For Cr3WO12 (Pm), we need the biaxial strain in the (001) plane at which its minimum direct gap comes to 1.23 eV within 0.01 eV. We find it with vdW-DF runs in SIESTA 5.4.2. Structural relaxation was done separately, with rev-vdW-DF2. Any run has to use one of 0, +1.2, +2.4 and +3.6 %.

First, at 0 %: 1.33 eV.

Starting from an extreme setting left just one direction open once the first value proved too high. Next in line is +2.4 %, which yields 1.26 eV.

From a straight line through the two latest results, the target should lie near +3.4 %. The closest setting, +3.6 %, gives 1.23 eV.

Since this falls within the tolerance, no further run is needed.

The following table gives each run in turn, from first to last.

| strain (%) | minimum direct gap (eV) |
|---|---|
| 0 | 1.33 |
| 2.4 | 1.26 |
| 3.6 | 1.23 |